### Crystals that contain sulfur screened for transverse speed of sound

The question is which of 9 crystals that contain sulfur has a transverse speed of sound of 2.12 km/s, within 0.03 km/s. I calculated the transverse speed of sound for one candidate at a time, with PBEsol in the unnamed code. This table lists the known mean atomic mass of every candidate.

| candidate | structure | mean atomic mass (u) |
|---|---|---|
| GaCd2AgSe2S2 | Fmm2 | 78.06 |
| Pb3TeSeS | P3m1 | 143.37 |
| AgSbS2 | R3m | 73.44 |
| ScPSe2S2 | C2 | 49.67 |
| Hg5Se2S3 | I-4m2 | 125.71 |
| Ti2Ni3S2 | R-3m | 47.99 |
| GaInS3 | C2/m | 56.14 |
| Mg2InCuS4 | I-42m | 44.40 |
| Ge6Te2Se3S | Cm | 80.00 |

For crystals that contain sulfur, earlier results link the two properties in opposite directions. Those with a higher mean atomic mass mostly have a lower transverse speed of sound. I picked candidates on that basis.

The search began with AgSbS2. That gives 1.70 km/s.

That is too low. So the next candidate has a lower mean atomic mass: Mg2InCuS4, at 44.40 u. It gives 2.50 km/s.

A straight line through the last two results puts the target at a mean atomic mass of about 58.19 u. GaInS3 comes nearest among those left, at 56.14 u. It gives 2.13 km/s.

That settles it, after three runs in total.